## Finding the biaxial strain in its plane at which BiSbS3 (single layer) reaches a chosen band gap

This section shows how the biaxial strain in its plane needed for a band gap of 0.77 eV in BiSbS3 (single layer) can be found by calculation. We accept a deviation of 0.01 eV and use PBEsol in VASP 6.6.1. Only the settings 0, +0.8, +1.6 and +2.4 % are available for the calculations.

We begin at +1.6 % and obtain 0.62 eV. Because the value is too low and one run gives no sense of direction, we make a second run, at +0.8 %. This gives 0.70 eV. Assuming a straight line through the two most recent points, we expect the target at about +0.10 %. The run at 0 %, the nearest available setting, gives 0.77 eV. The value agrees with the target of 0.77 eV within the tolerance, which concludes the search after three runs.

Each run mentioned in this section appears in the table below, in chronological order.

\begin{tabular}{lr}
\hline
strain (\%) & band gap (eV) \\
\hline
1.6 & 0.62 \\
0.8 & 0.70 \\
0 & 0.77 \\
\hline
\end{tabular}